In this example we search 12 crystals that contain molybdenum for one with a mean nearest-neighbour distance of 2.131 Å, within 0.006 Å. Each candidate's mean nearest-neighbour distance is calculated in turn with GFN1-xTB in tblite 0.8.0. We can make use of the mean atomic mass, which is known for every candidate and given in this table.

```
candidate    structure  mean atomic mass (u)
W3MoSe8           Cmcm                   107
TiNbMo2S8         P3m1                    49
TaWMo2S8          P3m1                    68
Nb2Mo2SeS5          Pm                    62
WMoSeS3             Pm                    76
NbMo3Se8         P-6m2                    84
Nb2Mo2Se3S3         Pm                    71
WMoSe2S2            Pm                    84
TaMo3Se8         P-6m2                    92
W3MoSe6S2         P3m1                    99
CaMo6S8            R-3                    58
Ti3MoC4         I4/mmm                    36
```

A helpful pattern from earlier results on crystals that contain molybdenum is that a higher mean atomic mass usually comes with a larger mean nearest-neighbour distance. We follow it when choosing.

1. First, TiNbMo2S8: the calculation gives 2.427 Å.
2. That is too high, so we pick a crystal with a lower mean atomic mass: Ti3MoC4, whose mean atomic mass is 36 u. It gives 2.130 Å.

That is close enough to the target of 2.131 Å, so the search ends with this crystal.